# Finding the strain along [001] under uniaxial stress at which LaFeSi (P4/nmm) reaches a target density

Using the unnamed code with PBEsol, we search for the strain along [001] under uniaxial stress that gives LaFeSi (P4/nmm) a density of 6.441 g/cm³, accepting any result within 0.010 g/cm³ of this value. Only the settings -4.5, -3, -1.5 and 0 % are admissible in the runs, which means that the search proceeds over these values alone.

Starting at -3 %, we obtain 6.576 g/cm³. As the current result is too high and stretching a crystal usually lowers its density, the search continues on the side this indicates, with 0 %. That run gives 6.437 g/cm³.

That is close enough to the target, so the search stops at this point, having taken two runs. An interpolation between the calculated points indicates that the value would equal 6.441 g/cm³ at roughly -0.09 %.